A target Young's modulus among crystals that contain titanium

Which of 9 crystals that contain titanium has a Young's modulus of 308.5 GPa, within 20.0 GPa? Candidates are calculated one at a time with r2SCAN+rVV10 using VASP.

Each candidate has a known volume per atom from previous calculations. The table shows these values.

```
candidate   structure  volume per atom (Å³)
HfTiS4          P-3m1                  20.8
TiN         rock salt                   9.5
BaSrTi2O6       Fm-3m                  12.3
TiS2           P6_3mc                  19.6
TiMoN2           Imm2                   9.8
TiRu        CsCl type                  14.4
TiAs        rock salt                  17.2
TiNi3      Cu3Au type                  11.3
TiC         rock salt                  10.1
```

For crystals that contain titanium, earlier data link volume per atom and Young's modulus in opposite directions. A larger volume per atom mostly comes with a lower Young's modulus. The search follows this link.

The first crystal tried is TiS2, with a Young's modulus of 64.2 GPa. The result is below the target. The next candidate should have a smaller volume per atom. That is TiRu, at 14.4 Å³, which gives 315.0 GPa. The result is within the tolerance of the target. This crystal is the answer, found after two runs.